This entry searches 8 crystals of space group Pmm2 for one whose bulk modulus is 166.69 GPa to within 6.00 GPa. Candidates are calculated one after another with SevenNet-0+D3(BJ), using SevenNet 0.13.0. Earlier calculations have already provided the formation energy of every candidate, summarised in the table that follows.

| candidate | formation energy (eV/atom) |
|---|---|
| Ti2BrN2Cl | −1.629 |
| NaLiTa2O6 | −2.705 |
| ThCa2HfBr12 | −1.945 |
| NbAlPb2O6 | −2.177 |
| KLiTa2O6 | −2.734 |
| In2BrClO2 | −1.480 |
| Al2SbAs | −0.253 |
| Zr2SeO3 | −2.708 |

Among crystals of space group Pmm2, a higher formation energy has generally gone together with a lower bulk modulus in earlier results, which helps to decide which candidate to try.

First to be calculated is In2BrClO2, which comes out at 26.88 GPa. As the result is too low, the search moves to a lower formation energy and takes KLiTa2O6 (−2.734 eV/atom), which comes out at 164.49 GPa. The value is close enough to the target of 166.69 GPa, so the search ends with this crystal.